### Dependence of the volume per atom of ZrHf3Se8 (P2/m) on biaxial strain in the (100) plane

This section determines, by PBE+D3(BJ) calculations in VASP, the biaxial strain in the (100) plane for which the volume per atom of ZrHf3Se8 (P2/m) is 24.264 Å³, within 0.040 Å³. Runs are restricted to the settings -0.75, 0, +0.75 and +1.5 %.

The first run, at -0.75 %, gives 23.930 Å³.

At this stage the result was too low. It is known that stretching a crystal usually gives it more volume. Accordingly, the search moved to +0.75 %, where the calculated value was 24.519 Å³.

A linear estimate from the last two runs places the target near +0.10 %. The closest available setting is 0 %, which gives 24.244 Å³.

The run at 0 % gives 24.244 Å³, which meets the target. In total, three runs were made.